### Which pressure gives Cu2ZnSnS4 (I-4) the wanted density

Question: at which pressure does the density of Cu2ZnSnS4 (I-4) reach 4.78 g/cm³, within 0.02 g/cm³? Answered by calculations with r2SCAN in the unnamed code. Settings that can be run are limited to 0, 0.3, 1.5, 3, 5 and 7.5 GPa.

First run at 0 GPa: 4.60 g/cm³.

The value is too low. Pressure raises the density, so the search moves to 1.5 GPa, which gives 4.69 g/cm³.

A straight line through the last two runs reaches the target at about 3.00 GPa. Nearest available setting 3 GPa: 4.77 g/cm³.

The target was 4.78 g/cm³, and this result is within tolerance. Done.